Screening crystals that contain fluorine by density

Which of 13 crystals that contain fluorine has a density of 9.17 g/cm³, within 0.40 g/cm³? The density is calculated one candidate at a time with PBE in VASP. We already have the mean atomic mass for every candidate, as follows.

```
candidate	mean atomic mass (u)
CsCdF3 (cubic perovskite)	60
CdF2 (rutile)	50
TlMo4F (P4/mmm)	101
Hf3F (Cu3Au type)	139
HfF2 (fluorite)	72
ScTa3F (P4mm)	121
Li4F (Im-3m)	9
LiF (R32)	13
ZnCdF4 (P4/mmm)	42
BaNaF (P6_3/mmc)	60
BaCaF4 (P4/mmm)	42
LiF (P4/mmm)	13
Os2F (R-3m)	133
```

The choice is guided by earlier results for crystals that contain fluorine. In these, the density is mostly higher where the mean atomic mass is higher.

First candidate: Hf3F. Result: 11.54 g/cm³. This is too high. A crystal with a lower mean atomic mass is next: ScTa3F, with 121 u. It gives 10.92 g/cm³. From a straight line through the last two points, the target lies near a mean atomic mass of 70 u. We take HfF2, at 72 u, and get 9.35 g/cm³. This meets the target. HfF2 gives 9.35 g/cm³. The search took three runs.